## Setting the lattice parameter a of K2SeBr6 (Fm-3m) by pressure

At what pressure does the lattice parameter a of K2SeBr6 (Fm-3m) reach 10.3355 Å, within 0.0200 Å? Calculations with PBE+D3 in VASP answer this. Runs are possible only at 0, 1, 2 and 3 GPa.

The first run, at 2 GPa, gives 10.2117 Å. The result is too low, and pressure usually shortens the lattice parameters. So 0 GPa is the next setting. It yields 10.5198 Å. The linear estimate from the last two runs is about 1.2 GPa. We take 1 GPa, the nearest available, and obtain 10.3482 Å. The target is 10.3355 Å, and this result lies within the tolerance. We stop here.

Below is every run so far, listed in order of execution.

```
pressure (GPa)    a (Å)
2               10.2117
0               10.5198
1               10.3482
```